## Finding the pressure that gives SiO2 (Pa-3) the wanted maximum zone-centre phonon frequency without LO shift

We want the pressure at which SiO2 (Pa-3) has a maximum zone-centre phonon frequency without LO shift of 836.8 cm⁻¹, within 0.8 cm⁻¹. The calculations for this are done with r2SCAN in the unnamed code. For this question, the runs are limited to 0, 1.5, 3 and 6 GPa. Other settings cannot be computed here.

Our first run is at 0 GPa. It gives 832.4 cm⁻¹.

Here is what we know so far: the first run used the end of the range, and its value is too low. The remaining settings all lie on one side of it. Trying 3 GPa next, we get 840.4 cm⁻¹.

A straight line through the last two runs reaches the target at about 1.6 GPa. The nearest setting available is 1.5 GPa, and it gives 836.4 cm⁻¹.

This falls within the tolerance, so the search is finished.